Search over biaxial strain in the (001) plane for a given volume per atom of MgZn5O6 (Cm)

The aim of this series of runs is to find the biaxial strain in the (001) plane at which the volume per atom of MgZn5O6 (Cm) reaches 11.596 Å³, within 0.020 Å³. Each run is a rigid-ion Morse calculation in LAMMPS. The settings available for runs are -3.6, -2.4, -1.2 and 0 %, and each run uses exactly one of them.

The first run, at 0 %, gives 11.701 Å³. The result up to here was too high. Given that stretching a crystal usually gives it more volume, the appropriate next setting was -1.2 %, and it gave 11.602 Å³. That result lies close enough to the target of 11.596 Å³, and no further runs were needed.